**Selecting among crystals that contain bismuth a crystal with a chosen Fermi velocity**

Here we search 12 crystals that contain bismuth for one with a Fermi velocity of 5.780 ×10⁵ m/s, accepting a deviation of 0.300 ×10⁵ m/s. The calculations, made one candidate at a time, use PBEsol in GPAW 26.7.0.

Before we begin, we collect the known values of mean atomic mass for all candidates in a table.

```
candidate     structure  mean atomic mass (u)
LiCuBi     half-Heusler                 93.16
LaLuBiAs            R3m                149.45
HgGeBi2            P3m1                172.79
CoBi          NiAs type                133.96
CuBi               R-3m                136.26
BiTe          rock salt                168.29
VMnBiAs            P3m1                 97.45
CuBiTe2             R3m                131.93
Ag2Bi              R-3m                141.57
CuBiS2             P3m1                 84.16
InAuBi     half-Heusler                173.59
LiPdRhBi          F-43m                106.31
```

It helps to know a trend seen in earlier results for crystals that contain bismuth: a higher mean atomic mass usually comes with a higher Fermi velocity. We rely on this trend when picking candidates.

Our starting candidate is BiTe, whose Fermi velocity is found to be 12.280 ×10⁵ m/s.

The result exceeds the target. Following the rule of thumb, we move to a lower mean atomic mass and calculate LiPdRhBi, whose mean atomic mass is 106.31 u. The result is 4.281 ×10⁵ m/s.

The result lies below the target. We therefore turn to CuBiTe2, which has a higher mean atomic mass of 131.93 u, and obtain 4.250 ×10⁵ m/s.

The value for CuBiTe2 lies further from the target than before, so the mean atomic mass cannot be the only consideration. We nevertheless continue with the search. Since the value is too low, the next candidate should have a higher mean atomic mass. We take LaLuBiAs (149.45 u) and find 5.859 ×10⁵ m/s.

With this result we have found the crystal we were looking for, and no further candidates need to be examined.